Searching crystals of space group Pm for a chosen longitudinal speed of sound

Which of 12 crystals of space group Pm has a longitudinal speed of sound of 4.182 km/s, within 0.100 km/s? We calculate the longitudinal speed of sound one candidate at a time with SevenNet-0 in SevenNet.

The table below lists the mean nearest-neighbour distance for each candidate, taken from earlier calculations.

```
candidate    mean nearest-neighbour distance (Å)
Ag2PdSn                                     2.84
HfTiNb2O8                                   2.02
Ga3InSb2As2                                 2.59
Ni3IrSi3Ge                                  2.35
Co2Ni2Si3Ge                                 2.31
Si3Ge2SnC2                                  2.05
CaMg7O2F12                                  2.03
La3In4BiO12                                 2.23
Bi4IBr3O4                                   2.50
Al2GaInO6                                   1.88
ZrHfTi2Si4                                  2.54
Ni2PdIrGe4                                  2.41
```

For crystals of space group Pm, earlier results link a larger mean nearest-neighbour distance mostly to a lower longitudinal speed of sound. We pick candidates with this in mind. We start with Ag2PdSn, which gives 3.119 km/s. That is too low, so we take a crystal with a smaller mean nearest-neighbour distance: Ga3InSb2As2, with 2.59 Å. It gives 3.513 km/s. Fitting a straight line to the last two results places the target at a mean nearest-neighbour distance of about 2.17 Å. La3In4BiO12, at 2.23 Å, is the closest of those left, and its result is 5.166 km/s. A straight line through the last two results places the target at a mean nearest-neighbour distance of about 2.44 Å. Among the remaining candidates, Ni2PdIrGe4 comes nearest, with 2.41 Å, and gives 4.187 km/s. That matches the target 4.182 km/s within the tolerance, and the search stops at this crystal after four runs.